This search asks which share of In replaced by Al gives SrLiIn3P4 (P-43m) a mean nearest-neighbour distance of 2.48 Å, to within 0.01 Å. Each step is a PET-OMat-S calculation in UPET. We can compute the crystal only at 0, 33.3, 66.7 and 100 %.

A first calculation at 0 % yields 2.60 Å.

No setting lies past the first one, and that first run gives a value that is too high. The search therefore turns to the remaining side and tries 33.3 %, which produces 2.54 Å.

A linear estimate places the target around 67 %. We take the nearest setting, 66.7 %, and obtain 2.48 Å.

This result lies close enough to the target of 2.48 Å, and the search ends after three runs.

Here are all the runs, in the order they were made.

| share replaced (%) | mean nearest-neighbour distance (Å) |
|---|---|
| 0 | 2.60 |
| 33.3 | 2.54 |
| 66.7 | 2.48 |